**Finding a desired estimated Vickers hardness among crystals that contain gallium**

We look among 11 crystals that contain gallium for one with an estimated Vickers hardness of 3.8 GPa, within 0.1 GPa. The estimated Vickers hardness is calculated for one candidate at a time, with GFN1-xTB in tblite. Known values of volume per atom from earlier calculations:

```
candidate          volume per atom (Å³)
Al2Ga3InAs5P (Cm)                23.161
Al3Ga3As5P (Cm)                  22.574
Ga3InAs4 (P-4m2)                 24.346
Al2Ga2AsP3 (Fmm2)                22.016
Al2Ga2SbAs3 (Pm)                 23.833
Ga5SbAs2P2 (R3m)                 24.275
Al2GaIn3P6 (P3m1)                24.029
GaAl3As4 (P-43m)                 22.226
Al3GaAs3P (R3m)                  22.047
AlGa2As3 (Cc)                    23.187
Al2Ga5SbAs6 (R3m)                24.018
```

In earlier results for crystals that contain gallium, a lower estimated Vickers hardness mostly comes with a larger volume per atom. Candidates are chosen with this in mind.

The search begins with Al3Ga3As5P, which gives 4.6 GPa. Since the value is too high, we try Al2Ga2SbAs3. Its volume per atom of 23.833 Å³ is larger. The result is 3.8 GPa. This crystal matches the target of 3.8 GPa. No further candidates are needed.